### Finding the strain along [100] under uniaxial stress at which Ba2SrTi3O9 (Cmmm) reaches a target volume per atom

For Ba2SrTi3O9 (Cmmm), we look for the strain along [100] under uniaxial stress that brings the volume per atom to 12.645 Å³, allowing a deviation of 0.010 Å³, and we do so by running rigid-ion Morse calculations in LAMMPS. The only settings at which we can run the calculation are -1.2, 0, +1.2 and +2.4 %.

At 0 %, the first calculation gives a value of 12.575 Å³. We know that stretching a crystal usually gives it more volume. With the current value too low, this points us toward +2.4 %, and the run there gives 12.726 Å³.

Fitting a straight line to the last two points, we expect the target at about +1.1 %, so the next run is at +1.2 %, the nearest available setting. It yields 12.649 Å³. This meets the target of 12.645 Å³ within the tolerance, which brings the search to an end.

The following table brings together the runs from the preceding discussion, arranged in the order in which they were done.

| strain (%) | volume per atom (Å³) |
|---|---|
| 0 | 12.575 |
| 2.4 | 12.726 |
| 1.2 | 12.649 |